At which pressure does AlB4As2N3 (Cm) have a minimum direct gap of 1.274 eV? Tolerance 0.020 eV. Runs use r2SCAN in VASP. Geometry came from an earlier relaxation with r2SCAN+D3(BJ), not with the method used here. We can compute at 0, 1, 2, 3 and 4 GPa and at no other settings.

First run at 0 GPa: 1.686 eV. The first run used the setting at one end of the range. Its value was too high. Only settings on one side are left, so 2 GPa is next. It gives 1.450 eV. Closer, still short. Further to 3 GPa. Result: 1.353 eV. From a straight line through the last two results: about 3.8 GPa. Nearest setting, 4 GPa, gives 1.283 eV. Close enough to 1.274 eV. Search done after four runs.